**Finding the biaxial strain in the (0001) plane that gives ZnO (wurtzite) a chosen density**

The question is at which biaxial strain in the (0001) plane the density of ZnO (wurtzite) reaches 5.426 g/cm³, within 0.008 g/cm³. Calculations with SevenNet-0 in SevenNet 0.13.0 answer it. Runs are available only at -0.75, 0, +0.75 and +1.5 %.

The search starts at -0.75 %. This gives 5.488 g/cm³. So far the value is too high. It is known that stretching a crystal usually lowers its density. The search therefore moves to 0 %, which gives 5.444 g/cm³. The last step went the right way, but not far enough. The next run is at +0.75 %, further on. It gives 5.402 g/cm³. The settings 0 % and +0.75 % are neighbours. The target of 5.426 g/cm³ lies between their results. Neither result is within the tolerance. The closest is 0 %, with 5.444 g/cm³. A straight line between the two results reaches the target at about +0.32 %.